**Choosing the biaxial strain in the (0001) plane that gives Sc2Al2InN5 (R-3m) a target mean nearest-neighbour distance**

We search for the biaxial strain in the (0001) plane that gives Sc2Al2InN5 (R-3m) a mean nearest-neighbour distance of 2.204 Å within 0.003 Å. The mean nearest-neighbour distance is calculated with PBEsol in VASP 6.6.1. Only the settings 0, +1.5, +3 and +4.5 % are available for calculation.

The search starts at +3 %, which gives 2.185 Å.

The search has so far given a value that is too low. We used the fact that stretching a crystal usually moves its atoms apart to choose the next setting. That setting is +4.5 %. The result is 2.204 Å. This result matches the target of 2.204 Å within the tolerance. The search ends here, after two runs.